Which of 11 crystals of space group Pnma that contain oxygen has a band gap of 4.364 eV, within 0.200 eV? The band gap is calculated with mBJ in VASP, one candidate at a time. All geometries come from an earlier relaxation with PBE.

The mean atomic mass of each candidate is already known:

| candidate | mean atomic mass (u) |
|---|---|
| YAlO3 | 33 |
| ZnTeO4 | 43 |
| PbZrO3 | 69 |
| SrZrO3 | 45 |
| LiNbGeO5 | 32 |
| Li3NO4 | 12 |
| LuInO3 | 68 |
| Li3PO4 | 14 |
| ScHO2 | 19 |
| MgTiO3 | 24 |
| Li3AsO4 | 20 |

Earlier results for crystals of space group Pnma that contain oxygen show that those with a higher mean atomic mass mostly have a smaller band gap. This guides the choice of candidate.

The search starts with ScHO2, which gives 5.750 eV. That is too high, so the next candidate has a higher mean atomic mass: YAlO3, at 33 u. It gives 6.828 eV. The result of YAlO3 is further from the target, not closer. So more than the mean atomic mass is at work. The search goes on. Since the value is too high, LuInO3 is tried next for its higher mean atomic mass of 68 u. It gives 4.294 eV. LuInO3 meets the target with 4.294 eV, after three runs.